# Finding the share of Ni replaced by Pd at which Ni3Pt2 (C2/m) reaches a set lattice parameter b

This search finds the share of Ni replaced by Pd that gives Ni3Pt2 (C2/m) a lattice parameter b of 3.872 Å, within 0.010 Å. Each run is a PET-OMat-S calculation in UPET. No setting other than 0, 33.3, 66.7 and 100 % can be run.

The search starts at 0 %, which gives 3.723 Å. An extreme setting was tried first and returned a value below the target. The search continues on the one side left, with 66.7 %, which gives 3.869 Å. This matches the target within the tolerance. The search ends here, after two runs.